Searching crystals that contain strontium for a given bulk modulus

Among 8 crystals that contain strontium, we look for one with a bulk modulus within 4.00 GPa of 130.26 GPa. Calculations with PET-OMat-S in UPET 0.3.1 are run for one candidate at a time. Earlier calculations give the volume per atom of each candidate, as listed in the table below.

\begin{tabular}{lrr}
\hline
candidate & structure & volume per atom (Å³) \\
\hline
Sr4Pb3 & I-43d & 38.41 \\
Sr3Ni2O5 & Immm & 14.23 \\
SrVP2 & I4/mmm & 19.77 \\
SrCaAsCl & Pmmm & 28.99 \\
Sr2MgS3 & P-3m1 & 24.27 \\
Sr2MnOsO6 & P4/mmm & 12.74 \\
Sr2TaGaO6 & Fm-3m & 12.72 \\
Sr2PH & P3m1 & 29.93 \\
\hline
\end{tabular}

In crystals that contain strontium, as earlier results show, the bulk modulus is mostly lower where the volume per atom is larger. This points to which candidate to take.

For the first candidate, Sr3Ni2O5, the calculation gives 91.25 GPa.

Since the value is too low, we choose Sr2TaGaO6, whose volume per atom is smaller, at 12.72 Å³. Its result is 161.10 GPa.

Too high. A larger volume per atom should help, so the next candidate is Sr2MnOsO6, with a volume per atom of 12.74 Å³. It gives 127.86 GPa.

The result for Sr2MnOsO6, 127.86 GPa, lies within the allowed range around 130.26 GPa. The search took three runs.